### Search among crystals of four elements for a target minimum direct gap

The minimum direct gap of 11 crystals of four elements is calculated one candidate at a time, with HSE06@PBE in GPAW 26.7.0, until one reaches 4.1 eV within 0.2 eV. All calculations used structures relaxed earlier with r2SCAN. Known mean atomic mass of the candidates:

| candidate | structure | mean atomic mass (u) |
|---|---|---|
| ZrHfSn2O6 | P4mm | 60.31 |
| Cd6HgTe6Se | Cm | 122.83 |
| SrCaZr2O6 | Imm2 | 40.61 |
| Ba2BiSbO6 | Fm-3m | 70.14 |
| Zn2SiH2O5 | Imm2 | 24.09 |
| CsLuCdTe3 | Cmcm | 133.85 |
| Ba2TaAlO6 | P4/mmm | 57.86 |
| SnPb2Te2Se | P-3m1 | 144.55 |
| Si2GeSnO8 | P3m1 | 31.29 |
| CaHf2PbO6 | Amm2 | 70.03 |
| MgCd2C3N6 | C2/m | 30.77 |

Earlier results for crystals of four elements show that a higher mean atomic mass mostly goes with a smaller minimum direct gap. This guides the choice of candidates.

Starting with CaHf2PbO6 gives a minimum direct gap of 4.5 eV.

Too high. Next is a crystal with a higher mean atomic mass: Ba2BiSbO6, at 70.14 u. It gives 4.0 eV.

That is close enough to the target, and this crystal is the one looked for.